# Finding the thickness of a film with (100) faces that gives TiO2 (rutile) a target mean nearest-neighbour distance

The aim of this search is to find the thickness of a film with (100) faces at which the mean nearest-neighbour distance of TiO2 (rutile) reaches 1.902 Å, within 0.001 Å. Each run is a Buckingham calculation in LAMMPS. No run can be made at settings other than 4.6, 7, 9.3 and 11.6 Å.

Starting at 7 Å, the calculation returns 1.894 Å.
That is lower than needed. To find out which way to go, a second run is made at 9.3 Å, with the result 1.902 Å.
This result is within the tolerance, so the search ends here.